# Screening crystals of three elements for a target minimum direct gap

Worked exercise: from a list of 12 crystals of three elements, identify one with a minimum direct gap of 2.972 eV, give or take 0.100 eV. The calculations use PBE+D3(BJ) in SIESTA 5.4.2 and are done one by one. We begin with the mean nearest-neighbour distance of each candidate, known from previous calculations and set out below.

| candidate | mean nearest-neighbour distance (Å) |
|---|---|
| LiAgSe (P4/nmm) | 2.589 |
| GaAlAs2 (P3m1) | 2.466 |
| GaAlSb2 (R3m) | 2.669 |
| BiClO (P4/nmm) | 2.602 |
| K5Sr2As3 (I4/mmm) | 3.335 |
| Al2SbAs (P3m1) | 2.529 |
| Mg3ZnO4 (Cmmm) | 2.112 |
| AlGa4As5 (R3m) | 2.476 |
| LiInF4 (R-3m) | 2.111 |
| CaSnO3 (R-3) | 2.129 |
| Cd2PI (R3m) | 2.609 |
| Al4As3P (Pm) | 2.423 |

Among crystals of three elements, a larger mean nearest-neighbour distance has mostly gone with a smaller minimum direct gap in earlier results, and this guides which candidate to try.

For the first candidate, BiClO, we obtain a minimum direct gap of 2.648 eV. Too low, so a smaller mean nearest-neighbour distance is wanted. We take Al2SbAs (2.529 Å), which yields 0.409 eV. The result for Al2SbAs moved away from the target, against the rule of thumb, so the mean nearest-neighbour distance is not all that counts. The search goes on. Since the value is too low, we choose LiInF4, with a smaller mean nearest-neighbour distance of 2.111 Å, and obtain 3.878 eV. The straight line through the last pair of results reaches the target at a mean nearest-neighbour distance of about 2.220 Å. We therefore take CaSnO3, whose mean nearest-neighbour distance is 2.129 Å, and find 3.041 eV. This crystal is therefore the one we wanted, found after four runs.